Which of 13 crystals that contain zinc has a minimum direct gap of 2.01 eV, within 0.09 eV? Candidates were calculated one after another with GLLB-SC in GPAW. All calculations were performed on structures relaxed beforehand with r2SCAN. The mean atomic mass of each candidate is already known and listed below.

<table>
<tr><th>candidate</th><th>structure</th><th>mean atomic mass (u)</th></tr>
<tr><td>Zn5HgS6</td><td>P3m1</td><td>60.0</td></tr>
<tr><td>Sc4ZnCdO8</td><td>F-43m</td><td>34.7</td></tr>
<tr><td>ZnCdSeS</td><td>Pmm2</td><td>72.2</td></tr>
<tr><td>ZnPbS2</td><td>R3m</td><td>84.2</td></tr>
<tr><td>Zn2CdHgTe4</td><td>Cm</td><td>119.3</td></tr>
<tr><td>ZnSiP2</td><td>I-42d</td><td>38.9</td></tr>
<tr><td>Zn8TeSe3S4</td><td>P3m1</td><td>63.5</td></tr>
<tr><td>Zn2SeS</td><td>P-4m2</td><td>60.4</td></tr>
<tr><td>ZnCd2HgS4</td><td>Pm</td><td>77.4</td></tr>
<tr><td>MgZn3O4</td><td>P3m1</td><td>35.6</td></tr>
<tr><td>MgZnTe2</td><td>P3m1</td><td>86.2</td></tr>
<tr><td>Zn4Te2SeS</td><td>P-42m</td><td>78.5</td></tr>
<tr><td>ZnCd2HgTe4</td><td>Pm</td><td>125.1</td></tr>
</table>

Guided by earlier results for crystals that contain zinc, candidates were chosen on the basis that a higher mean atomic mass mostly goes with a smaller minimum direct gap among them.

With ZnCd2HgS4 as the first candidate, the minimum direct gap is 1.78 eV.

The result falls short of the target. Moving to a lower mean atomic mass, we calculated ZnCdSeS (72.2 u) and obtained 1.97 eV.

No other candidates were needed, because this crystal meets the target of 2.01 eV within the tolerance.